Among 13 films that contain magnesium, we look for one with an ionisation energy of 4.6 eV, to within 0.1 eV. Candidates are calculated one after another with PBE+D3 in CP2K 2026.2. The structures used here are those relaxed with PBEsol. Previous calculations provide the band gap of all candidates. They are collected in the following table.

```
candidate          crystal structure                     film  band gap (eV)
MgZnSe2(11-20)                     –   8 Å, Se at the surface            2.3
CaMg3Zn2O6(10-10)                  –  10 Å, Ca at the surface            0.6
Mg2Zn2Se3O(11-20)                  –    8 Å, O at the surface            1.7
Mg5Zn2O7(001)                   C2/m                   13.2 Å            2.0
MgGeAsP(11-20)                   R3m                    4.0 Å            1.3
Mg2SiSnN4(100)                   I-4                    4.7 Å            0.8
MgSiO3(001)                     C2/c                    7.4 Å            3.0
Mg2ZnO3(11-20)                 P-3m1                    7.5 Å            1.1
MgZn3O4(010)                      Cm                    6.5 Å            1.8
Mg2ZnS3(11-20)                 P-3m1                    3.6 Å            2.0
MgZnO2(110)                   P4/mmm                   10.6 Å            1.3
MgZn5O6(10-10)                  P31m                    4.9 Å            2.0
MgSiN2(100)                   Pna2_1                   13.2 Å            2.3
```

In earlier results for films that contain magnesium, the band gap and the ionisation energy mostly rise together: a larger band gap, a higher ionisation energy. This trend guides the search among the candidates.

The search begins with MgZn3O4(010), which gives 5.9 eV. Too high, so a smaller band gap is chosen: Mg2ZnO3(11-20), at 1.1 eV. Result: 4.6 eV. The result is within the tolerance, so this is the crystal that was looked for.